A search among crystals of space group P-3m1 that contain tellurium for a prescribed minimum direct gap

Using SIESTA 5.4.2 at the LDA level, we calculate the minimum direct gap of 12 crystals of space group P-3m1 that contain tellurium one at a time until a value of 0.876 eV, within 0.090 eV, is found.

Earlier calculations provide the volume per atom for every candidate, as summarised in the following table.

| candidate | volume per atom (Å³) |
|---|---|
| WTeSe | 21.7 |
| Mg2Al2Te2S3 | 23.3 |
| Y2Ge2Te5 | 29.4 |
| Mg2Sc2Te2S3 | 24.7 |
| GeBi2Sb2Te7 | 31.1 |
| Mg2In2Te2S3 | 25.3 |
| Ge3Te2Se | 24.6 |
| GeBi4Te7 | 31.5 |
| Sc4GeTe7 | 27.6 |
| MoTeSe | 21.8 |
| Sc2Ge2Te5 | 27.1 |
| BTe | 20.4 |

In the case of crystals of space group P-3m1 that contain tellurium, earlier work shows that a larger volume per atom is largely associated with a smaller minimum direct gap, and the search is steered accordingly. We begin with Mg2Sc2Te2S3, for which the minimum direct gap is 1.651 eV. Since the result lies above the target, the next candidate should have a larger volume per atom. The choice is Sc4GeTe7 (27.6 Å³), giving 0.878 eV. The target is reproduced within the tolerance, and this crystal is accordingly selected.